Here we search for one setting. What strain along [001] under uniaxial stress brings the volume per atom of La4BiSb3 (Pm-3m) to 35.368 Å³? We accept any result within 0.040 Å³. The runs use VASP 6.6.1 with r2SCAN. We can only run the calculation at a fixed set of settings. These are -2.25, -1.5, -0.75 and 0 %.

First try: 0 %. This gives 35.663 Å³. Physics tells us that stretching a crystal usually gives it more volume. The value is too high, so we step to -0.75 %. The result is 35.457 Å³. We are closer, yet not there. Going further, to -1.5 %, we get 35.250 Å³. None of the settings gives a result within the tolerance. The target of 35.368 Å³ is bracketed by the neighbours -1.5 % and -0.75 %. Of these, -0.75 % comes closest, with 35.457 Å³. If we join the two results by a straight line, the target sits at about -1.07 %.